Screening crystals that contain oxygen for a target onset of strong absorption

Calculations with PBEsol in GPAW are run on 10 crystals that contain oxygen in turn. The aim is an onset of strong absorption of 2.6 eV. The tolerance is 0.1 eV. The table below gives the known minimum direct gap of each candidate. The values are taken from earlier calculations.

\begin{tabular}{lr}
\hline
candidate & minimum direct gap (eV) \\
\hline
ZrSnPb2O6 (P4/mmm) & 2.349 \\
SrBi2O6 (P-31m) & 1.659 \\
LaAlO3 (cubic perovskite) & 3.515 \\
GeSnO4 (I-4) & 2.994 \\
ZnSiO3 (R3c) & 3.691 \\
SiSn6O8 (F-43m) & 1.595 \\
SiPb6O8 (F-43m) & 2.300 \\
BaSrP2O6 (Cm) & 1.524 \\
Lu2NbVO8 (C2) & 2.586 \\
TiGeO4 (I-4) & 4.345 \\
\hline
\end{tabular}

Earlier results for crystals that contain oxygen show that those with a larger minimum direct gap mostly have a higher onset of strong absorption. This guides the choice of candidates. The search starts with ZrSnPb2O6. The result is 3.4 eV. This result is too high. The next candidate therefore has a smaller minimum direct gap. It is SrBi2O6, with a minimum direct gap of 1.659 eV. Its result is 2.6 eV. The target of 2.6 eV is met by this crystal. The search stops after two runs.